### Finding the biaxial strain in the (100) plane that gives SnO2 (rutile) the wanted volume per atom

This entry searches for the biaxial strain in the (100) plane at which the volume per atom of SnO2 (rutile) is 12.18 Å³, allowing 0.01 Å³. OFR2 calculations in VASP 6.6.1 supply the values. The calculations can be set up at -0.75, 0, +0.75 and +1.5 %, and at no other settings.

I start at +1.5 %, which gives 12.30 Å³. The value so far is too high. Since stretching a crystal usually gives it more volume, the next run moves to +0.75 %, which gives 12.24 Å³. Linearly, the last two runs point to about 0.00 %. The run at 0 %, as close as the settings allow, gives 12.18 Å³. That is close enough to the target of 12.18 Å³, and the search stops after three runs.